Dependence of the band gap of CsPbI3 (Pnma) on share of Pb replaced by Sn

The question addressed is at which share of Pb replaced by Sn the band gap of CsPbI3 (Pnma) comes to 2.49 eV, within 0.02 eV. It is answered with PBE calculations in GPAW. Calculations can be carried out at 0, 25, 50, 75 and 100 % and at no other settings.

The search is started at 100 %, where 2.08 eV is obtained. The first run was made at one end of the available settings, and its value was too low. Only settings on one side remain, so 75 % was run next. It gave 2.09 eV. As the last step fell short, the search continues in the same direction at 25 %, where 2.21 eV is found. The change was in the right direction but too small. A further step to 0 % is made and gives 2.50 eV. The target of 2.49 eV is thereby met within the tolerance. No further runs are needed.